We want the pressure at which ReMoS4 (P-3m1) has a lattice parameter c of 23.4182 Å, to within 0.0500 Å. To find it we run PBE+D3(BJ) in GPAW at several settings. Calculations can be done at 0, 2, 4 and 6 GPa, and at no other setting.

Starting point: 0 GPa, which gives 23.8298 Å. The current result is too high. It helps to recall that pressure usually shortens the lattice parameters. Following that, we moved to 4 GPa, with a result of 23.1023 Å. The linear estimate from the two latest results is about 2.3 GPa. At 2 GPa, the nearest available setting, the result is 23.4034 Å. That is within the tolerance, so the search ends here.